**Finding a crystal with a chosen ionisation energy among films with (001) faces**

The task is to find, among 15 films with (001) faces, a crystal with an ionisation energy of 7.497 eV, to within 0.200 eV. Each candidate is calculated separately with r2SCAN in VASP.

Before we begin, it helps to see what is known. Earlier calculations give the following band gaps for the candidates.

```
candidate       crystal structure                    film  band gap (eV)
MgSe(001)               rock salt                   8.2 Å            2.5
CaI2(001)                    Pnnm                  13.7 Å            4.2
PbS(001)                rock salt                  15.0 Å            1.1
MgTe(001)               rock salt                  14.9 Å            1.0
Sc2AlN3(001)               I4/mmm                  13.1 Å            0.5
Li4HN(001)                 I4_1/a                   4.9 Å            1.3
ScAlN2(001)                     –  8 Å, Sc at the surface            0.7
GeO2(001)                P4_12_12                  12.6 Å            2.7
BaO2(001)                  I4/mmm                  10.1 Å            2.9
MgF2(001)                    Pa-3                   4.9 Å            6.8
Na4ZnCdS4(001)               I222                  16.3 Å            2.7
ScNbO4(001)                  P2/c                   5.1 Å            3.2
KHgS(001)                    C2/m                   7.1 Å            1.4
Ge2SnO6(001)                 C2/c                  10.6 Å            1.8
LaAs(001)               rock salt                   9.3 Å            0.1
```

Earlier results for films with (001) faces show that those with a larger band gap mostly have a higher ionisation energy. We use this to guide the choice.

The first candidate is GeO2(001), which gives 8.342 eV. That is too high, so next we pick a crystal with a smaller band gap: Ge2SnO6(001), at 1.8 eV. It gives 7.506 eV. The result lies within the tolerance, so we have found the crystal we wanted after two runs.